## Which pressure gives Al2In2Sb3As (Imm2) the lattice parameter c we want?

The task is to find the pressure at which Al2In2Sb3As (Imm2) has a lattice parameter c of 11.989 Å, within 0.020 Å. I use PBE in the unnamed code for the calculations. I can only run the calculations at 0, 0.5, 1 and 2 GPa, so the answer must be picked from these settings.

At 0 GPa, the first result is 12.204 Å. The current result is too high. I use the fact that pressure usually shortens the lattice parameters to choose the side, and run 1 GPa. The result is 11.985 Å. Close enough: the search finishes here, after two runs in total.